We sought, among 12 crystals that contain aluminium, one with a Young's modulus of 102.7 GPa, within 10.0 GPa. The Young's modulus was calculated for one candidate at a time, using PBE in VASP.

As a starting point, the following table gives the formation energy of each candidate from earlier calculations.

| candidate | structure | formation energy (eV/atom) |
|---|---|---|
| ScAl2InO6 | P-3m1 | -2.7693 |
| Al4SbAs2P | Pmm2 | -0.4138 |
| TiAlRu2 | Heusler | -0.7415 |
| Al2GaInSb4 | Pmm2 | -0.1447 |
| Al4As3P | Pmm2 | -0.5182 |
| YSc2AlN4 | C2/m | -1.5285 |
| AlBP2 | P-4m2 | -0.2652 |
| InAlSb2 | R3m | -0.1275 |
| TiAlC2 | R-3m | -0.1295 |
| Sc4AlInN6 | C2/m | -1.3529 |
| AlGa3H12 | R-3m | 0.1887 |
| Al6Sb3As2P | P31m | -0.2900 |

Guided by earlier results for crystals that contain aluminium, candidates were chosen on the basis that a higher formation energy mostly goes with a lower Young's modulus among them.

1. The first candidate, Al6Sb3As2P, gives a Young's modulus of 83.3 GPa.
2. The result falls short of the target. Moving to a lower formation energy, we calculated Al4SbAs2P (-0.4138 eV/atom) and obtained 95.6 GPa.

No other candidates were needed, because this crystal meets the target of 102.7 GPa within the tolerance.